## Which of the crystals of space group P3m1 has the wanted transverse speed of sound?

The task is to find, among 9 crystals of space group P3m1, a crystal whose transverse speed of sound is 1.9 km/s, to within 0.1 km/s. Each candidate is calculated in turn with PET-OMAD-S in UPET 0.3.1.

The following table shows the volume per atom of the candidates, as found in earlier calculations.

```
candidate    volume per atom (Å³)
Mg2Zn3Hg3S8                  22.2
Ga2BSbAs2                    21.0
Zn2Hg2SeS3                   22.9
GeSn4C                       25.7
SrMgCuSb2                    26.7
ZrHf3Al2C2                   16.4
HgZnTe2                      31.2
HgPd5                        15.4
BaGaSiH                      20.0
```

In earlier results for crystals of space group P3m1, the volume per atom and the transverse speed of sound have mostly moved in opposite directions, so that a larger volume per atom usually means a lower transverse speed of sound. We follow this pattern when choosing the next candidate. First we calculate GeSn4C and obtain 1.7 km/s. That is too low, so the next candidate should have a smaller volume per atom: Zn2Hg2SeS3, at 22.9 Å³. It gives 1.8 km/s. This matches the target within the tolerance, so this crystal is the one we were looking for.